The question in this section is which of 10 crystals that contain lithium has a shear modulus of 67.8 GPa, to within 2.0 GPa. The shear modulus was calculated one candidate at a time with MACE-MPA-0 in MACE. Earlier calculations give the formation energy for every candidate, as shown in the following table.

```
candidate    structure  formation energy (eV/atom)
LiTa2AgO6           R3                       -2.50
Li6MgO4         P6_3mc                       -1.95
LiInO           P4/mmm                       -1.23
LiAu7O4           C2/m                       -0.27
LiAgCO3             Pm                       -1.41
Na2Li4MnCl8     I4/mmm                       -1.76
LiZnFe2As2        P4mm                       -0.27
NaLiTi2O4         C2/m                       -2.65
LiRePb2O6        Fm-3m                       -1.60
LiGaSiO4          C2/m                       -2.39
```

Previous results indicate that, for crystals that contain lithium, those with a higher formation energy tend to have a lower shear modulus. I used this to select the candidates.

I began with LiTa2AgO6, which gives 64.8 GPa. The value is below the target, so the next candidate has a lower formation energy. This is NaLiTi2O4 (-2.65 eV/atom), which gives 66.5 GPa. The result is within the tolerance of the target, which means this is the crystal being looked for. The search took two runs.